Here the target is a mean nearest-neighbour distance of 2.33 Å for MgO (rock salt), within 0.03 Å, and the quantity we vary is the share of O replaced by Se. Calculations are done with PBEsol in VASP. Keep in mind that calculations are available only at 0, 25, 75 and 100 %, so the answer has to be one of these settings.

We start at 75 % and obtain 2.62 Å.

The value is above the target. With only one point we cannot yet tell the direction, so we try 100 %, which gives 2.72 Å.

Fitting a straight line to the last two results suggests 3 %. Rounding to the nearest available setting, we run 0 % and get 2.10 Å.

A linear estimate from the last two points puts the target near 37 %. We take the closest setting, 25 %, and obtain 2.32 Å.

That is close enough to the target of 2.33 Å, and the search ends after four runs.

The following table gathers every run from the steps above, in the order they were made.

| share replaced (%) | mean nearest-neighbour distance (Å) |
|---|---|
| 75 | 2.62 |
| 100 | 2.72 |
| 0 | 2.10 |
| 25 | 2.32 |